This section describes a search for the share of Te replaced by Se that brings the Debye temperature of CaTe (rock salt) to 272 K, with a tolerance of 4 K. All runs use PET-MAD-S 1.6 in UPET. Runs are restricted to the settings 0, 25, 50, 75 and 100 %.

A first calculation at 100 % yields 338 K.

Because the first run was placed at the end of the available range and its value was too high, the search is restricted to the settings on one side. The next run uses 75 %, and 316 K is obtained.

From a linear estimate based on the last two results, the target is expected near 25 %. The closest setting that can be used is 25 %, where 273 K is obtained.

With this result inside the tolerance, the search is complete after three runs.